This study addressed the strain along [0001] under uniaxial stress required for a mean nearest-neighbour distance of 1.947 Å in InAlN2 (P3m1), within 0.001 Å. The mean nearest-neighbour distance was calculated with PBEsol using VASP. Only the settings -4.5, -3, -1.5 and 0 % were available for the calculations.

The search began at 0 %, which gave 1.953 Å.

Because stretching a crystal usually moves its atoms apart and the last result was too high, the search proceeded to −1.5 %. This run gave 1.947 Å. The result was accordingly accepted as matching the target of 1.947 Å, and the search was stopped.